Finding a target volume per atom among crystals that contain nickel

This search goes through 10 crystals that contain nickel until one reaches a volume per atom of 8.0 Å³ within 0.5 Å³. Calculations use PBEsol in VASP, one candidate at a time.

The candidates and their known mean atomic masses are listed here.

| candidate | mean atomic mass (u) |
|---|---|
| CrNi2B3 (Amm2) | 33.64 |
| HfNiIr2Si4 (Pm) | 91.75 |
| VCo4Ni3Si4 (Pm) | 47.92 |
| CeNiSn (P6_3/mmc) | 105.84 |
| Ni2Pt4Si3 (Amm2) | 109.11 |
| LiNiO2 (R-3m) | 24.41 |
| Sc4Ni3PdSb4 (P-43m) | 79.11 |
| DyNiSb (P4_2/mmc) | 114.32 |
| Ni3Sb (P6_3/mmc) | 74.46 |
| Mn2FeCoNi12 (I4/mmm) | 58.06 |

Previous results for crystals that contain nickel show mean atomic mass and volume per atom rising together in most cases, with a higher mean atomic mass usually paired with a larger volume per atom. This guides the selection.

We start with Ni2Pt4Si3. Its volume per atom comes out as 13.5 Å³. Since the value is too high, we choose Sc4Ni3PdSb4, whose mean atomic mass is lower at 79.11 u. The result is 19.0 Å³. Sc4Ni3PdSb4 goes against the rule of thumb: its result is further from the target, so other factors besides the mean atomic mass matter. Since the value is too high, we choose CrNi2B3, whose mean atomic mass is lower at 33.64 u. The result is 8.0 Å³. The search therefore ends here, with this crystal as the one sought.